This search determines which of 9 crystals with the rock-salt structure reaches a maximum atomic spin moment of 6.5 μB within 0.2 μB. The maximum atomic spin moment is obtained with PBE in VASP 6.6.1, for one candidate per run.

For each candidate, the mean nearest-neighbour distance from earlier calculations is as follows.

| candidate | mean nearest-neighbour distance (Å) |
|---|---|
| ErBi | 3.20 |
| CrC | 2.03 |
| CrP | 2.45 |
| NdO | 2.52 |
| EuTe | 3.26 |
| CoH | 1.85 |
| TbS | 2.80 |
| ErAs | 2.92 |
| HoS | 2.79 |

Earlier results for crystals with the rock-salt structure show that those with a larger mean nearest-neighbour distance mostly have a larger maximum atomic spin moment. This guides the choice of candidates.

Candidate 1: ErAs. Calculated maximum atomic spin moment: 2.6 μB. To raise the result, EuTe is chosen, whose mean nearest-neighbour distance is larger (3.26 Å). Its value is 6.6 μB. This is the crystal that was looked for. No further candidates are examined.